## Selecting a crystal with a prescribed electron affinity from films that contain aluminium

Which of 8 films that contain aluminium has an electron affinity of 4.752 eV, within 0.040 eV? The electron affinity is calculated with revPBE+D3(BJ) in CP2K for one candidate at a time. All calculations start from structures relaxed beforehand with PBE.

Earlier calculations provide the band gap for all candidates. These values are collected below.

```
candidate	crystal structure	film	band gap (eV)
GaAlN2(100)	Pmn2_1	4.8 Å	1.63
AlB3N4(11-20)	P3m1	5.4 Å	2.47
Al2AsP(11-20)	R3m	9.9 Å	0.95
Al2GaIn2P5(11-20)	R3m	6.0 Å	0.72
InAlN2(11-20)	P3m1	6.7 Å	1.20
AlGaO3(11-20)	R-3	7.4 Å	2.25
AlH3(11-20)	R-3c	6.7 Å	2.31
AlGaInP3(010)	Cm	6.0 Å	0.74
```

Among films that contain aluminium, a larger band gap mostly goes with a smaller value of electron affinity, according to earlier results. The search makes use of this.

The calculation for AlH3(11-20), taken first, yields 4.283 eV. Because the result is too low, GaAlN2(100) is calculated next. Its band gap of 1.63 eV is smaller, and it yields 3.698 eV. The result for GaAlN2(100) moved away from the target, against the rule of thumb, so the band gap does not account for everything. The search continues. To raise the value, the next candidate is AlGaInP3(010), with a smaller band gap of 0.74 eV. Its result is 4.768 eV. This crystal fulfils the condition, which concludes the search.